**Adjustment of strain along [11-20] under uniaxial stress to meet a maximum zone-centre phonon frequency without LO shift specification for SiGe (wurtzite)**

To find the strain along [11-20] under uniaxial stress that brings the maximum zone-centre phonon frequency without LO shift of SiGe (wurtzite) to 405.1 cm⁻¹ (within 0.5 cm⁻¹), a series of PBEsol calculations was run in GPAW 26.7.0. Runs are available only at -1.2, 0, +1.2 and +2.4 %.

First, at 0 %: 407.1 cm⁻¹. Since the value is too high and the direction is not yet known, a second run was made at +2.4 %. It gives 402.3 cm⁻¹.

The next setting comes from a straight line through the last two runs, which hits the target at roughly +1.0 %. Nearest available is +1.2 %, with 405.4 cm⁻¹. The result meets the target (405.1 cm⁻¹) within tolerance. Search complete.

Run log, in chronological order:

```
strain (%)  max. phonon at Γ, no LO shift (cm⁻¹)
0                                          407.1
2.4                                        402.3
1.2                                        405.4
```